Problem: at which share of Al replaced by Hg does the distance to the site's neighbours of AlCu (C2/m) reach 2.733 Å, within 0.004 Å? I answer this with PBEsol calculations in the unnamed code. The settings available to me are 0, 5, 10 and 20 %, and nothing in between.

A first run at 20 % yields 2.760 Å. Starting from the extreme setting gave a value that is too high, so I move inward to 5 %. The result is 2.735 Å. With this I have met the target of 2.733 Å after two runs.